# Searching crystals of space group Immm for a given maximum zone-centre phonon frequency without LO shift

For 9 crystals of space group Immm I look for a maximum zone-centre phonon frequency without LO shift of 825.67 cm⁻¹, allowing 10.00 cm⁻¹. The maximum zone-centre phonon frequency without LO shift is calculated in Quantum ESPRESSO with PBE, one candidate after another. I list the mean nearest-neighbour distance of each candidate as found in earlier calculations.

```
candidate	mean nearest-neighbour distance (Å)
Cs3BrCl2	3.54
Sc2InN3	2.24
Sc2GaN3	2.19
Ag2PdO2	2.16
NaO	1.96
Y2InN3	2.41
RbO	2.19
Sc2AlN3	2.14
YSc2N3	2.28
```

Earlier results for crystals of space group Immm show that those with a larger mean nearest-neighbour distance mostly have a lower maximum zone-centre phonon frequency without LO shift, and I use this to guide the choice. Beginning with RbO, I get 789.79 cm⁻¹. The result stays under the target, so the next candidate should have a smaller mean nearest-neighbour distance. For Sc2AlN3, with 2.14 Å, I get 607.48 cm⁻¹. The result for Sc2AlN3 moved away from the target, against the rule of thumb, so mean nearest-neighbour distance is not all that counts. I continue the search. Since the result lies below the target, I choose a candidate with a smaller mean nearest-neighbour distance. It is NaO (1.96 Å), and the result is 819.63 cm⁻¹. The search is complete after three runs, since this is the crystal sought.